The question is at which biaxial strain in the (0001) plane the volume per atom of NaTi2BiO6 (R3) reaches 11.977 Å³, within 0.040 Å³. We answer it with PBEsol calculations in Quantum ESPRESSO. Runs exist for -2.4, -1.2, 0, +1.2 and +2.4 %. Those are the only settings we can pick from.

Starting at -2.4 %, the result is 11.229 Å³. The value so far is too low. We know that stretching a crystal usually gives it more volume, so the next setting should lie on the side that corrects this. That points to 0 %, which gives 11.576 Å³.

A linear estimate from the last two points puts the target near +2.8 %. So we go to +2.4 %, the closest available setting, and get 11.975 Å³. That meets the target of 11.977 Å³ within the tolerance. The search took three runs in total.

Putting it all together, this table shows each run in the sequence we did them.

```
strain (%)  volume per atom (Å³)
-2.4                      11.229
0                         11.576
2.4                       11.975
```